For NaCl (rock salt), we want the share of Cl replaced by H that gives a Poisson's ratio of 0.230 within 0.004. Calculations with PBEsol in VASP 6.6.1 settle this. The set of possible settings is limited to 0, 25, 50, 75 and 100 %.

The search begins with a run at 0 %, which gives 0.254. Since the first run already used a setting at the edge of the range and gave too high a value, only one direction is left. The run with 25 % gives 0.241. A straight line through the two latest results hits the target at about 46 %. The closest setting is 50 %, with a result of 0.231. This result is close enough to 0.230, so we stop here.

All of the runs mentioned so far are collected below in the order they were made.

```
share replaced (%)  Poisson's ratio
0                             0.254
25                            0.241
50                            0.231
```